Which biaxial strain in the (0001) plane gives HfSiC2 (R3m) a density of 6.937 g/cm³? The tolerance is 0.010 g/cm³. Runs with PBE in Quantum ESPRESSO settle this. Only the settings 0, +0.75, +1.5 and +2.25 % are available for runs.

At 0 % the result is 7.160 g/cm³. It is known that stretching a crystal usually lowers its density. The value reached so far is too high. The next run therefore uses +0.75 %. Its result is 7.081 g/cm³. The last two runs define a straight line. It meets the target at about +2.12 %. At +2.25 %, the nearest setting, the value is 6.930 g/cm³. This value counts as a match for the target of 6.937 g/cm³. The search ends here.